# Finding a crystal with a required band gap among crystals of space group I-4 that contain oxygen

Our question is which of 13 crystals of space group I-4 that contain oxygen has a band gap equal to 6.5 eV, within a tolerance of 0.2 eV. We answer it by calculating one candidate at a time, with PBEsol in Quantum ESPRESSO. These calculations start from crystal structures that had been relaxed with PBE. The table below gives the mean atomic mass of each candidate, which is known in advance.

| candidate | mean atomic mass (u) |
|---|---|
| SnSiO4 | 35.13 |
| Ag2ReTcO8 | 52.25 |
| SiO2 | 20.03 |
| AlNO4 | 17.50 |
| Zr2SiGeO8 | 34.26 |
| NaLiB2O4 | 14.44 |
| BaSrCuWO6 | 56.83 |
| Zr2HfSiO8 | 43.08 |
| ZrHfSiGeO8 | 41.54 |
| ZrHfSi2O8 | 37.82 |
| BeSO4 | 17.51 |
| ZrHfTi2O8 | 41.12 |
| SrCaWMoO8 | 44.62 |

For crystals of space group I-4 that contain oxygen, earlier results suggest a simple rule: where the mean atomic mass is higher, the band gap is mostly smaller. We let this rule guide the search. A first calculation is made for Zr2HfSiO8. The result is 4.0 eV. We are below the target, so we look for a lower mean atomic mass. The choice falls on SiO2, with 20.03 u, which gives 5.7 eV. This is too low, so we next choose a crystal with a lower mean atomic mass: NaLiB2O4, whose mean atomic mass is 14.44 u. It gives 6.6 eV. This is the crystal we were looking for, and the search ends here after three runs.